Screening crystals that contain phosphorus by bulk modulus

The aim is to find, among 12 crystals that contain phosphorus, one with a bulk modulus of 94 GPa, within 6 GPa. Candidates are calculated one by one with MACE-MPA-0 in MACE 0.3.16. Known values of the volume per atom, from earlier calculations:

```
candidate   structure  volume per atom (Å³)
CoPtW2P2       Pmn2_1                  13.4
In2SbP          P-4m2                  31.2
AlGaBP3          P3m1                  17.7
MgIn2SbP       P6_3mc                  26.9
B2PN             P3m1                   9.1
CuSnP2          I-42d                  21.8
Li10PNCl4          Pm                  16.3
AlGa2As2P          Pm                  22.6
Al3GaIn2P6         Cm                  22.6
AlIn2AsP2       I-4m2                  25.3
GaBSbP           P3m1                  19.9
MoAsP          Cmc2_1                  15.6
```

The choice is guided by earlier results for crystals that contain phosphorus: where the volume per atom is larger, the bulk modulus is mostly lower. The first candidate is AlIn2AsP2, with a bulk modulus of 72 GPa. Below the target. AlGa2As2P has a smaller volume per atom, 22.6 Å³, and gives 77 GPa. A straight line through the last two results puts the target at a volume per atom of about 13.4 Å³. CoPtW2P2 comes nearest among those left, at 13.4 Å³, and gives 251 GPa. Linear estimate: a volume per atom of about 21.7 Å³. Nearest remaining candidate: CuSnP2, at 21.8 Å³. Result: 62 GPa. A linear estimate from the last two results gives a volume per atom of about 20.4 Å³. The closest remaining candidate is GaBSbP, with 19.9 Å³. It gives 76 GPa. By a straight line through the two latest results, the target lies near a volume per atom of 17.5 Å³. AlGaBP3, at 17.7 Å³, is nearest and gives 92 GPa. That matches 94 GPa within the tolerance. The search stops after six runs.